# Finding the right pressure for a chosen lattice parameter c in ZrHfSiO6 (P2)

At what pressure does the lattice parameter c of ZrHfSiO6 (P2) reach 5.6934 Å, to within 0.0030 Å? Calculations with PBEsol in Quantum ESPRESSO answer the question. Any answer has to come from a short list, since runs are available at 0, 0.5, 1, 1.5 and 2 GPa and nowhere in between.

A first calculation at 2 GPa comes out at 5.6807 Å. So far the value is too low. Since pressure usually shortens the lattice parameters, the next setting to try is 1.5 GPa, which gives 5.6940 Å.

With 5.6940 Å at 1.5 GPa, the target is met, after two runs in all. Exactly 5.6934 Å would come at roughly 1.523 GPa, to judge by interpolating between the runs.